# Biaxial strain in the (0001) plane and the in-plane stress of Cd2TeSe (R3m)

The task is to find the biaxial strain in the (0001) plane at which the in-plane stress of Cd2TeSe (R3m) reaches 0.79 GPa, within 0.20 GPa. r2SCAN+rVV10 calculations in the unnamed plane-wave code provide the answer. The setup permits calculations at -2, -1, +1 and +2 % and at no other settings.

At +2 %, the first run yields 1.50 GPa. The current result is too high, and more stretching needs more tensile stress. The search therefore tries -1 % next and obtains -0.79 GPa. A linear estimate from the last two results points to roughly +1.1 %, so the next run goes to +1 %, the closest available setting, and returns 0.76 GPa. That result meets the tolerance, and the search ends after three runs.